Finding the biaxial strain in the (001) plane that sets the density of Nb2Cr2C3 (I4/mmm)

For Nb2Cr2C3 (I4/mmm) we seek the biaxial strain in the (001) plane that brings its density to 6.73 g/cm³, allowing a tolerance of 0.01 g/cm³. The calculations are run with PET-OMat-S in UPET. We are restricted to the settings 0, +0.8, +1.6 and +2.4 %, since runs are possible at these and at no others.

Starting at 0 %, the result is 6.91 g/cm³. As the current value is too high and stretching a crystal usually lowers its density, the search moves to +0.8 %. This gives 6.82 g/cm³.

A linear estimate from the last two runs puts the target at roughly +1.60 %. The nearest setting we can use is +1.6 %, and there the result is 6.73 g/cm³. This lies within the tolerance, so we are finished after three runs.